A screen of films that contain indium by electron affinity

Which of 14 films that contain indium has an electron affinity of 3.45 eV, within 0.04 eV? The electron affinity is calculated for one candidate at a time, with PBEsol in VASP. For each candidate, the band gap is already available from earlier calculations.

```
candidate          crystal structure                     film  band gap (eV)
InCl(001)                          –   9 Å, In at the surface          1.709
GaIn3N4(010)                      Cm                    5.2 Å          0.479
AlInAsP(11-20)                  P3m1                    8.2 Å          1.605
AlInB2Sb4(010)                    Cm                    4.0 Å          0.946
GaInAsP(11-20)                     –   8 Å, As at the surface          1.413
Sc2InCu3O6(11-20)                  –  10 Å, In at the surface          0.979
CaIn2P2(11-20)              P6_3/mmc                    4.0 Å          0.637
InBi(110)                zinc blende                    4.7 Å          0.733
ScInN2(010)                       Cm                    5.3 Å          0.981
Al2InPN2(11-20)                 P3m1                    5.2 Å          0.523
InCuSe2(110)                   I-42d                    6.1 Å          0.625
ScGaIn2N4(11-20)                   –   7 Å, Ga at the surface          1.358
In5Sb3As2(11-20)                 R3m                    6.7 Å          0.229
In2PN(100)                    Pmn2_1                    7.6 Å          0.853
```

Earlier results for films that contain indium show that those with a larger band gap mostly have a smaller electron affinity. This guides the choice of candidates.

First in line is GaInAsP(11-20), with a calculated value of 3.82 eV.

To bring the value down, the search moves to a larger band gap. With 1.709 eV, InCl(001) is chosen, and it gives 3.44 eV.

After two runs, the answer is InCl(001), whose value of 3.44 eV agrees with the target of 3.45 eV.